### Crystals of two elements with a given band gap

The search seeks, among 15 crystals of two elements, one with a band gap of 6.263 eV to within 0.200 eV, calculating each candidate in turn with B3LYP in VASP. The crystal structures were relaxed beforehand with PBEsol.

Each candidate's mean atomic mass, known in advance, is given below.

```
candidate           mean atomic mass (u)
Si5Ge3 (P-43m)                     44.79
Si3Sn (Fmm2)                       50.74
Mg3As2 (P-3m1)                     44.55
MoO3 (P2_1/c)                      35.99
AlAs (zinc blende)                 50.95
CdO (wurtzite)                     64.20
AlN (wurtzite)                     20.49
MgS (P6_3mc)                       28.18
BeSe (zinc blende)                 43.99
K3Bi (Fm-3m)                       81.57
HfO2 (I4_1/amd)                    70.16
Al2O3 (R-3)                        20.39
Si3N4 (P31c)                       20.04
RuSe2 (Pnnm)                       86.34
AlSb (zinc blende)                 74.37
```

Among crystals of two elements, a higher mean atomic mass has mostly gone with a smaller band gap in earlier results. The choice of candidates follows this rule.

MgS is taken first and gives 5.013 eV. To raise the result, Si3N4, with a lower mean atomic mass of 20.04 u, is calculated next: 6.672 eV. A straight line through the last two results puts the target at a mean atomic mass of about 22.05 u. Of those left, AlN comes nearest (20.49 u) and gives 6.145 eV. The search ends here, as this crystal fulfils the requirement.